For Sc2TaBiN4 (P-6m2), we search for the strain along [1-100] under uniaxial stress that gives a uniaxial stress of 8.9 GPa within 1.0 GPa, using PET-OMAD-S in UPET. For this question, the data set offers runs at -3, -1.5, +1.5 and +3 % and nowhere else.

A first run at -3 % returns -10.2 GPa. So far the result is too low. Because more stretching needs more tensile stress, the next run uses -1.5 % and obtains -4.6 GPa. The last two runs, joined by a straight line, point to about +2.1 %. The closest available setting, +1.5 %, gives 5.0 GPa. A linear estimate from the last two runs puts the target near +2.7 %. We run at +3 %, the closest setting available, and obtain 9.4 GPa. That matches the target of 8.9 GPa within the tolerance, and the search ends after four runs.